# Finding a crystal with a chosen formation energy among crystals that contain carbon

Among 12 crystals that contain carbon, we want the one that reaches a formation energy of -0.62 eV/atom, within 0.05 eV/atom. We compute the formation energy with PBE in VASP, one crystal after another. Earlier calculations tell us the volume per atom of all the candidates. Let us write them down.

```
candidate            volume per atom (Å³)
NbAlMoC (P-6m2)                      14.1
Nb3AlC2 (P6_3/mmc)                   13.5
SiSnC2 (P-4m2)                       13.2
Si9C (R3m)                           18.5
TiVCN (P4/mmm)                        9.4
Er2Fe17C (C2/m)                      12.9
HfTaCN (Pmm2)                        11.9
ZrGeSn3C3 (R3m)                      19.2
ScCr5Sn2C2 (I4/mmm)                  13.7
TiTa4WC6 (C2/m)                      10.9
Nd5Cr2C6 (R-3m)                      16.7
Zr2InC (P6_3/mmc)                    18.5
```

If we look at earlier results for crystals that contain carbon, a larger volume per atom mostly comes with a higher formation energy. We choose the next candidate with that in mind.

First up is Er2Fe17C. It comes out at -0.05 eV/atom. Too high. We move to a smaller volume per atom and take TiVCN, whose volume per atom is 9.4 Å³. It gives -0.99 eV/atom. A straight line through the last two results puts the target at a volume per atom of about 10.8 Å³. Of the crystals left, TiTa4WC6 comes nearest, at 10.9 Å³, and gives -0.59 eV/atom. This crystal fits -0.62 eV/atom, and the search ends here after three runs.